### Ba3Ti2SnO9 (Cmmm) and strain along [100] under uniaxial stress: a step-by-step search for a wanted uniaxial stress

This search asks which strain along [100] under uniaxial stress gives Ba3Ti2SnO9 (Cmmm) a uniaxial stress of 3.532 GPa, with a tolerance of 0.700 GPa. The answer comes from a series of calculations with r2SCAN in VASP 6.6.1. Only -2.4, -1.2, +1.2 and +2.4 % are available as settings for the runs, and any answer must be chosen from among them.

To get started, we calculate at -1.2 % and obtain -3.483 GPa.

With a value that is too low, we can use what physics tells us to pick the next setting. In this case more stretching needs more tensile stress, which points toward +2.4 %, and that setting gives 6.447 GPa.

A straight line through the last two runs reaches the target at about +1.3 %. The nearest setting available is +1.2 %, and it gives 3.308 GPa.

This is close enough to 3.532 GPa to count as a match, so no further runs are needed. In total we made three runs.